Here is the question. Which of these 14 films with (11-20) faces has a surface energy of 0.98 J/m², within 0.07 J/m²? We calculate the surface energy one candidate at a time, with SevenNet-0+D3(BJ) in SevenNet 0.13.0. Earlier calculations already give the mean nearest-neighbour distance for each candidate. The table shows them.

<table>
<tr><th>candidate</th><th>crystal structure</th><th>film</th><th>mean nearest-neighbour distance (Å)</th></tr>
<tr><td>MgHgTe2(11-20)</td><td>R3m</td><td>6.9 Å</td><td>2.768</td></tr>
<tr><td>HgCdSe2(11-20)</td><td>P3m1</td><td>6.6 Å</td><td>2.620</td></tr>
<tr><td>AlGaO3(11-20)</td><td>R3c</td><td>9.8 Å</td><td>1.862</td></tr>
<tr><td>CaHfO2F2(11-20)</td><td>R3m</td><td>7.4 Å</td><td>2.085</td></tr>
<tr><td>Al2O3(11-20)</td><td>R-3</td><td>9.6 Å</td><td>1.819</td></tr>
<tr><td>SiC(11-20)</td><td>R3m</td><td>6.2 Å</td><td>1.723</td></tr>
<tr><td>Ga5As3P2(11-20)</td><td>R3m</td><td>3.9 Å</td><td>2.380</td></tr>
<tr><td>Al4GaSb2P3(11-20)</td><td>R3m</td><td>6.1 Å</td><td>2.421</td></tr>
<tr><td>LiBiO3(11-20)</td><td>R-3c</td><td>5.4 Å</td><td>1.990</td></tr>
<tr><td>ScAlInN3(11-20)</td><td>P3m1</td><td>7.8 Å</td><td>2.057</td></tr>
<tr><td>MgSnO3(11-20)</td><td>R-3</td><td>10.6 Å</td><td>2.023</td></tr>
<tr><td>ZnSiN2(11-20)</td><td>R-3m</td><td>7.1 Å</td><td>1.905</td></tr>
<tr><td>ScAl3N4(11-20)</td><td>P3m1</td><td>6.4 Å</td><td>1.858</td></tr>
<tr><td>La2SeO2(11-20)</td><td>P-3m1</td><td>8.1 Å</td><td>2.454</td></tr>
</table>

Earlier results give us a hint for films with (11-20) faces. Those with a larger mean nearest-neighbour distance mostly have a lower surface energy. We let this guide the choice.

1. We calculate HgCdSe2(11-20) first and get 0.34 J/m².
2. Below target. We go to Ga5As3P2(11-20), with its smaller mean nearest-neighbour distance of 2.380 Å, and get 0.72 J/m².
3. We fell short. So we pick CaHfO2F2(11-20), which has a smaller mean nearest-neighbour distance of 2.085 Å. The result is 0.94 J/m².

This is close enough to 0.98 J/m². So this crystal is the one we wanted.